Which thickness of a film with (11-20) faces gives CoPd (WC type) the wanted mean nearest-neighbour distance

Question: which thickness of a film with (11-20) faces brings the mean nearest-neighbour distance of CoPd (WC type) to 2.406 Å, within 0.002 Å? Method: PBEsol in GPAW. Runs are available only at 4, 5.3, 6.6 and 7.9 Å.

First run: 2.430 Å at 7.9 Å. The first run sat at the edge of the available settings. It came out too high. Settings on only one side are left to try. The run with 6.6 Å gives 2.429 Å. The direction was right, the distance too short. A run at 5.3 Å gives 2.406 Å. The search ends here, after three runs. The result is within the tolerance.